## Biaxial strain in the (0001) plane as a control on the strain normal to the plane of SrBiAsO6 (P312)

The task is to find the biaxial strain in the (0001) plane at which the strain normal to the plane of SrBiAsO6 (P312) reaches -1.2 %, within 0.2 %, using PBEsol calculations in the unnamed code. The available settings were limited to -2.4, -1.2, +1.2 and +2.4 %.

At +2.4 %, the first run yields -2.2 %.
So far the result is too low, and because a crystal that is stretched in a plane usually gets thinner across it, the search moves to -1.2 %. There the calculation gives 1.1 %.
From a linear estimate through the last two runs, the target lies near +1.3 %, so the next run is at +1.2 %, the closest setting available. It gives -1.1 %.
With this value inside the tolerance, the search stops after three runs.